For FeSe (NiAs type), the Fermi velocity should reach 3.06 ×10⁵ m/s, within 0.01 ×10⁵ m/s. The task is to find the biaxial strain in the (0001) plane at which this happens. Each run is a PBE calculation in VASP. We were limited to runs at -1.5, -0.75, 0, +0.75 and +1.5 %.

The first run, at 0 %, gives 2.98 ×10⁵ m/s.

The first result is too low. It is not yet clear which way to go. To find out, a run at -0.75 % follows. It gives 2.92 ×10⁵ m/s.

A straight line through the last two runs reaches the target at about +1.00 %. The nearest available setting is +0.75 %. It gives 3.03 ×10⁵ m/s.

I drew a straight line through the last two results. It meets the target at about +1.16 %. The nearest setting is +1.5 %, which gives 3.06 ×10⁵ m/s.

This is within the tolerance. The search is complete.